Finding the share of Cd replaced by Mg that gives ZnCdSe2 (P3m1) a target mean nearest-neighbour distance

Target: a mean nearest-neighbour distance of 2.5382 Å for ZnCdSe2 (P3m1), give or take 0.0010 Å. The setting to find is the share of Cd replaced by Mg. Calculations are done with PBE in VASP. The available settings are 0, 25, 50, 75 and 100 %. There are no runs at any other setting.

The first run is at 25 % and gives 2.5300 Å. Too low, and one run alone gives no direction. At 50 % the result is 2.5236 Å. That step went the wrong way, so next is 0 %, on the other side. It gives 2.5377 Å. This lies within the tolerance of the target, and the search is done.